The search covers 10 crystals that contain iron. Goal: a maximum instantaneous d-shell moment of 3.759 μB, within 0.060 μB. Each candidate is run separately with PBEsol+DMFT in w2dynamics. Geometries were taken from r2SCAN relaxations done before these calculations. The calculations assume a paramagnet at 600 K. Earlier calculations give the maximum lasting d-shell moment of each candidate:

| candidate | structure | max. lasting moment of a d shell (μB) |
|---|---|---|
| Mn2FeNiO6 | R3 | 3.76 |
| Fe2CoSn | F-43m | 2.56 |
| Fe2NiPt5 | I4/mmm | 2.87 |
| BaFeO3 | cubic perovskite | 3.81 |
| TiFeO3 | R3c | 3.81 |
| InFe5 | Cmmm | 2.32 |
| FePb | P6/mmm | 2.11 |
| Hf2FeNiO6 | R3 | 3.85 |
| MgFe3O4 | Pm-3m | 3.84 |
| LaFeCo | Imma | 1.96 |

The choice rests on earlier results for crystals that contain iron. There, the maximum instantaneous d-shell moment is mostly larger where the maximum lasting d-shell moment is larger.

1. To begin, Hf2FeNiO6 was calculated. It gives 3.869 μB.
2. Too high. A crystal with a smaller maximum lasting d-shell moment comes next: Mn2FeNiO6, at 3.76 μB. It gives 3.794 μB.

With this result, the crystal sought is identified.